## Finding a target band gap in crystals that contain scandium

We search 16 crystals that contain scandium for one with a band gap of 0.906 eV, within 0.100 eV. Each candidate is calculated separately with G0W0@PBEsol in VASP. Before the calculations, the structures were relaxed with PBE. We already have the mean atomic mass for each crystal, listed below.

| candidate | mean atomic mass (u) |
|---|---|
| YScAlInN4 (P2/m) | 41.46 |
| Sc2AlN3 (P-3m1) | 26.49 |
| ScGaCu2O4 (P-3m1) | 38.22 |
| ScTaPd2Sn2 (R3m) | 112.69 |
| YScO3 (P3m1) | 36.37 |
| Sc2InN3 (I4/mmm) | 41.13 |
| ScCuTe2 (P3m1) | 90.93 |
| YScGa4N6 (Cm) | 41.40 |
| Sc3GaIn2N6 (R3) | 43.19 |
| LiScBi2O7 (C2) | 52.90 |
| YScInN3 (I4mm) | 48.45 |
| Y2ScInN4 (I-4m2) | 49.20 |
| ScAl2GaN4 (Pm) | 28.08 |
| ScInN2 (P4/nmm) | 46.95 |
| ScAlN2 (C2/m) | 24.99 |
| Sc2AlInN4 (Cm) | 35.97 |

For crystals that contain scandium, those with a higher mean atomic mass mostly have a smaller band gap. We use this to choose the next candidate.

The first candidate is YScAlInN4. Its band gap comes out as 2.454 eV. This is too high, so we pick a crystal with a higher mean atomic mass: LiScBi2O7, at 52.90 u. It gives 1.570 eV. Above target. ScCuTe2 has a higher mean atomic mass, 90.93 u, and gives 0.937 eV. This crystal is the one we were looking for.